At which biaxial strain in the (001) plane does the density of Pt (fcc) reach 21.639 g/cm³, within 0.020 g/cm³? We answer this with PBEsol calculations in VASP 6.6.1. Only the settings -0.8, 0, +0.8 and +1.6 % are available for runs.

At 0 %, the first result is 21.570 g/cm³. The value is too low. Since stretching a crystal usually lowers its density, the next setting to try is -0.8 %, which gives 21.684 g/cm³. The target of 21.639 g/cm³ lies between the results for -0.8 % and 0 %, yet both miss the tolerance. We therefore report -0.8 %, the closer one, with 21.684 g/cm³. Drawing a line between the two results, we would reach the target near -0.48 %.